At what biaxial strain in the (0001) plane does TaN (WC type) reach a volume per atom of 10.9 Å³, to within 0.1 Å³? Calculations with LDA in GPAW 26.7.0 answer this. The runs are restricted to -1.5, 0, +1.5 and +3 %. No other settings can be used.

We start at 0 %, which gives 10.4 Å³. So far the result is too low, and we know that stretching a crystal usually gives it more volume. That points to +3 % as the next setting. It gives 10.9 Å³. That is close enough to the target of 10.9 Å³, and the search stops after two runs.